## Finding the pressure that gives Na3LiZn2S4 (Imm2) a target volume per atom

At which pressure does the volume per atom of Na3LiZn2S4 (Imm2) reach 14.38 Å³, within 0.20 Å³? Calculations with PBEsol in GPAW answer this. Only the settings 0, 5, 10 and 20 GPa are available for runs.

The first run, at 0 GPa, gives 19.42 Å³. The value is too high, and pressure lowers the volume per atom. The next setting is therefore 10 GPa, with a result of 16.11 Å³. A straight line through the last two runs reaches the target at about 15.2 GPa. The nearest available setting, 20 GPa, gives 14.50 Å³. The target is met at 20 GPa, with 14.50 Å³.